The task is to find the pressure at which Mg3Zn2Be3S8 (C2/m) has a lattice parameter c of 6.23 Å, within 0.03 Å. Each trial is a PBE calculation in VASP. The calculations can be carried out only at the following settings: 0, 2, 4 and 8 GPa.

We begin at 0 GPa and obtain 6.61 Å. As the current value is too high and pressure usually shortens the lattice parameters, the search moves to 2 GPa. This gives 6.54 Å. Since the last step helped without reaching the target, we carry on to 4 GPa and find 6.24 Å. We are within the tolerance, so the search is complete.